We seek the shear strain between [0001] and [1-100] at which WN (WC type) attains a mean nearest-neighbour distance of 2.13 Å to within 0.01 Å, determining it through r2SCAN calculations in VASP. It should be kept in mind that the available settings are limited to 0, +2.25, +4.5 and +6.75 %.

The opening run is made at 0 % and returns 2.20 Å. A value that is too high at the very end of the range leaves only the settings on one side to be tried, and the search accordingly moved to +4.5 %, where the result was 2.15 Å. A straight line through the last two runs reaches the target at about +6.3 %, and the nearest available setting, +6.75 %, gives 2.13 Å. The result is therefore close enough to the target, and the search concluded after three runs.